To locate the strain along [111] under uniaxial stress giving a density of 10.538 g/cm³ (within 0.008 g/cm³) for YPtBi (half-Heusler), a series of optB88-vdW calculations was run in SIESTA. The grid of settings comprised -2, -1, 0, +1 and +2 % only.

A first calculation was made at +1 % and gave 10.579 g/cm³. The run so far had given a value that was too high. The next setting, +2 %, was taken on the side indicated because stretching a crystal usually lowers its density. It yielded 10.534 g/cm³. This agreed with the target of 10.538 g/cm³ within the tolerance, and no more runs were needed after two runs.